Target for Ga3SbAs2 (Cm): lattice parameter b of 4.039 Å, tolerance 0.005 Å. The setting varied is share of Ga replaced by Be. Calculations use PBEsol in GPAW 26.7.0. The available settings are 0, 5.56, 8.33 and 16.67 %, and no others can be run.

Run 1: 5.56 %, result 4.075 Å.

The value is above target. To find the direction, a second run at 16.67 % gives 4.029 Å.

Next setting 8.33 %, between 5.56 % and 16.67 %. Result: 4.041 Å.

This result is close enough to 4.039 Å, and the search ends.